Screening crystals that contain copper for a target basal-plane phonon-limited resistivity at 300 K

Among 11 crystals that contain copper, a crystal is sought whose basal-plane phonon-limited resistivity at 300 K lies within 0.40 μΩ cm of 4.03 μΩ cm. The basal-plane phonon-limited resistivity at 300 K is obtained candidate by candidate from PBEsol calculations in the unnamed code.

The table below records the Drude plasma energy of the candidates, taken from earlier calculations.

```
candidate	structure	Drude plasma energy (eV)
BaCuSn3	I4mm	4.6
HfCu2Si2	I4/mmm	3.4
Cu2Ir	I4/mmm	6.5
ZnCu	NiAs type	9.1
CaCu2Ge2	I4/mmm	6.0
InCuAu2	P4/mmm	8.4
AlCu2Ag	P4mm	8.2
NiCu2Pt	I4/mmm	5.9
NiCu2Pt	P4/mmm	6.0
NiCu	R-3m	5.4
Cu3Ag	I4/mmm	8.8
```

For crystals that contain copper, a higher Drude plasma energy has mostly been accompanied by a lower basal-plane phonon-limited resistivity at 300 K in earlier results. This relation is used to direct the search. The search started from NiCu2Pt (P4/mmm), for which the calculated basal-plane phonon-limited resistivity at 300 K is 6.34 μΩ cm. As the value is too high, the search moved to a higher Drude plasma energy, taking Cu2Ir (6.5 eV). The outcome was 8.28 μΩ cm. The outcome for Cu2Ir departs from the rule of thumb, as it moved away from the target. This shows that Drude plasma energy alone does not decide the matter. The search goes on. Since the value exceeds the target, the next candidate was chosen with a higher Drude plasma energy. This is InCuAu2, at 8.4 eV, and the result was 10.51 μΩ cm. For InCuAu2, the rule of thumb did not hold: the result moved away from the target. Evidently more than the Drude plasma energy is involved, and the search proceeds. Because the result is too high, a candidate with a higher Drude plasma energy followed, namely ZnCu with 9.1 eV. The calculated value is 4.00 μΩ cm. This crystal meets the requirement, and the search is accordingly closed.